Matching a wanted formation energy among crystals of space group P4/nmm

The goal is a crystal with a formation energy of -1.35 eV/atom, within 0.06 eV/atom, from a pool of 13 crystals of space group P4/nmm. Calculations with rVV10, run in VASP, check the candidates one by one.

The mean atomic mass of every candidate is already known and listed below.

| candidate | mean atomic mass (u) |
|---|---|
| ZnHgSn2Se4 | 102.41 |
| SnO | 67.35 |
| ZrCu | 77.39 |
| ZrIn | 103.02 |
| CuSnO2 | 53.56 |
| MgGeO2 | 32.23 |
| GeSnO2 | 55.83 |
| ZnHgSn2S4 | 78.95 |
| ZnGeO2 | 42.50 |
| FeS | 43.95 |
| ZnHgSn2O4 | 70.92 |
| ZnGeSn2O4 | 54.93 |
| MgZnSn2O4 | 48.89 |

Within crystals of space group P4/nmm, earlier results link a higher mean atomic mass to a higher formation energy in most cases. That link steers the choice.

First up is ZnHgSn2O4, which gives -1.05 eV/atom. That is too high, so the next candidate should have a lower mean atomic mass: GeSnO2, at 55.83 u. It gives -1.34 eV/atom. The value lies within the tolerance, which makes this crystal the answer to the search.